**Search for the strain along [11-20] under uniaxial stress that gives TiS2 (CdI2 type) the wanted Fermi velocity**

Calculations with PBE+D3(BJ) (VASP 6.6.1) were used to establish which strain along [11-20] under uniaxial stress brings the Fermi velocity of TiS2 (CdI2 type) to 3.30 ×10⁵ m/s, with a tolerance of 0.01 ×10⁵ m/s. Runs are restricted to 0, +0.75, +1.5 and +2.25 %.

The search begins at +1.5 %, where the result is 3.23 ×10⁵ m/s. Because the value is too low and one point alone gives no direction, the next run is placed at 0 %. It yields 3.35 ×10⁵ m/s. A straight line through the last two runs reaches the target at about +0.63 %. The nearest available setting is +0.75 %, which gives 3.29 ×10⁵ m/s. The result meets the target of 3.30 ×10⁵ m/s within the tolerance, which ends the search.